Finding a crystal with a set band gap among crystals of space group C2

Among 14 crystals of space group C2, I am looking for one with a band gap of 2.627 eV, within 0.200 eV. I calculate the band gap one candidate at a time with PBE in VASP. I did not relax the structures in this step. They come from an earlier relaxation with PBEsol.

For every candidate I already have the mean atomic mass, given in this table.

| candidate | mean atomic mass (u) |
|---|---|
| Si3CO8 | 19 |
| Zn6Te5Se | 92 |
| LiAsP3HO10 | 21 |
| In3Cu5O4 | 61 |
| Si6GeSnO16 | 26 |
| TaGaAs | 109 |
| TiNbN2 | 42 |
| Ge3CO8 | 30 |
| Nb4P4Se3S | 64 |
| LiAgP2Te6 | 94 |
| GeSnO4 | 43 |
| LaYAg2W4O16 | 60 |
| Sn3CO8 | 41 |
| NbW2CN2 | 83 |

For crystals of space group C2, the band gap is mostly smaller where the mean atomic mass is higher, according to earlier results. This guided my choice.

1. The first candidate is LiAsP3HO10, with a band gap of 4.518 eV.
2. The value is above the target. I therefore chose GeSnO4, with its higher mean atomic mass of 43 u, and got 2.500 eV.

With this result, I have found the crystal I was looking for, after two runs.